On the pressure required for a target lattice parameter a in Ta6NbC7 (R-3m)

Calculations with r2SCAN in VASP 6.6.1 serve to establish the pressure at which Ta6NbC7 (R-3m) attains a lattice parameter a of 3.1523 Å, within 0.0020 Å. The available runs are restricted to the settings 0, 3, 6, 9 and 12 GPa.

The initial run is made at 0 GPa and gives 3.1608 Å. As the current value is too high and pressure usually shortens the lattice parameters, the search moves to 3 GPa. The result there is 3.1515 Å. This lies within the tolerance, and the search is complete after two runs.